TiN (rock salt), Fermi velocity. Want 7.182 ×10⁵ m/s, within 0.005 ×10⁵ m/s. Will scan strain along [111] under uniaxial stress. revPBE calculations in FLEUR. Crystal structures: relaxed with PBEsol first. The values here were calculated on those. We can compute at -0.75, 0, +0.75 and +1.5 % and at no other settings.

Started at 0 %. Result: 7.226 ×10⁵ m/s. Too high. Probe at +0.75 % to find the direction. It gives 7.179 ×10⁵ m/s. This meets the target of 7.182 ×10⁵ m/s. Done after two runs.